## Setting the mean nearest-neighbour distance of MgGeN2 (Pna2_1) by variation of share of Ge replaced by Si

For MgGeN2 (Pna2_1), the share of Ge replaced by Si was sought at which the mean nearest-neighbour distance equalled 1.94 Å to within 0.01 Å. The mean nearest-neighbour distance was calculated with PBE using GPAW. The calculations were restricted to 0, 25, 50, 75 and 100 %, and no other settings were available.

A first calculation was carried out at 25 % and gave 1.90 Å.
The result fell short of the target. With only one run, the direction of change was not yet known, so a further run was made at 50 %, which gave 1.86 Å.
As the last step led away from the target, the next calculation was carried out at 0 %, yielding 1.94 Å.
This value satisfied the tolerance set for the target, and the search finished after three runs in total.